This study addressed the share of As replaced by P required for a maximum zone-centre vibration frequency of 310.86 cm⁻¹ in In2CdSnAs4 (I-42m), within 1.00 cm⁻¹. The maximum zone-centre vibration frequency was calculated with PBEsol using VASP. Only the settings 0, 25, 50 and 100 % were available for the calculations.

The starting point was 0 %, with a result of 221.42 cm⁻¹. An extreme setting was used first, and its result was too low. This left settings on one side only. Of these, 25 % was calculated next, with a result of 310.76 cm⁻¹. The target of 310.86 cm⁻¹ was thus met within the tolerance, and no further runs were made.